Among 11 crystals of space group I-4m2, we search for one with a formation energy of -3.051 eV/atom, within 0.100 eV/atom. Candidates are calculated one at a time with PBEsol in VASP 6.6.1.

From earlier calculations, the candidates have the following mean nearest-neighbour distances.

| candidate | mean nearest-neighbour distance (Å) |
|---|---|
| Al2GaAs3 | 2.46 |
| LuYV2O8 | 1.80 |
| Ga5In2N7 | 1.98 |
| LaYV2O8 | 1.82 |
| CaCoNiSi2 | 2.42 |
| TaVO4 | 1.98 |
| Mg3ZnCd4Te8 | 2.74 |
| YSc2BN4 | 1.90 |
| Al3Ga4BiAs6 | 2.48 |
| Mg2TaBiN4 | 2.19 |
| GaIn2As3 | 2.56 |

For crystals of space group I-4m2, earlier results show mean nearest-neighbour distances and formation energies rising together in most cases, and the choice of candidates follows this.

The search begins with YSc2BN4, at -0.958 eV/atom. This is too high, so a crystal with a smaller mean nearest-neighbour distance is next: LuYV2O8, at 1.80 Å. It gives -3.096 eV/atom. With the target of -3.051 eV/atom met within tolerance, this crystal ends the search. In total, two runs were made.